**Search over share of Si replaced by Ge for the target transverse speed of sound of HfSiS (P4/nmm)**

The goal is the share of Si replaced by Ge that brings the transverse speed of sound of HfSiS (P4/nmm) to 3.237 km/s, with a tolerance of 0.020 km/s. The runs use PBEsol in VASP. We can run calculations only at 0, 25, 50, 75 and 100 %.

Starting at 0 %, the calculation gives 3.568 km/s.

The first run uses a setting at the end of the available range and gives a value that is too high. Only settings on one side remain, so the next run uses 50 %, which gives 3.345 km/s.

A straight line through the two latest results meets the target near 74 %, so the next run uses 75 % and returns 3.226 km/s.

With the result inside the tolerance around the target of 3.237 km/s, the search finishes after three runs.

The table below gives each run in turn, in the order in which it was made.

```
share replaced (%),transverse speed of sound (km/s)
0,3.568
50,3.345
75,3.226
```